# Target lattice parameter b of WMo3Se2S6 (Cm): scan over pressure

The task was to find the pressure at which the lattice parameter b of WMo3Se2S6 (Cm) reached 3.154 Å, within 0.003 Å. This was answered with calculations using PBE+D3(BJ) in VASP. Runs could be carried out only at 0, 1.5, 3 and 6 GPa.

We started at 0 GPa, which gave 3.181 Å. So far the value had been too high. It is established that pressure usually shortens the lattice parameters, so 3 GPa was chosen for the next run, and it gave 3.154 Å. This was within the tolerance, and the search ended there.